For LaRhGe3 (I4mm), the mean nearest-neighbour distance should come to 2.5742 Å, within 0.0010 Å, and the task is to find the biaxial strain in the (110) plane that does this. Calculations are made with PBEsol in GPAW 26.7.0. The calculations can be set up at -3, -1.5, 0, +1.5 and +3 %, and at no other settings.

I start at 0 %, which gives 2.5712 Å.

The value so far is too low. Since stretching a crystal usually moves its atoms apart, the next run moves to +1.5 %, which gives 2.5742 Å. This lies within the tolerance of the target, so the search ends here.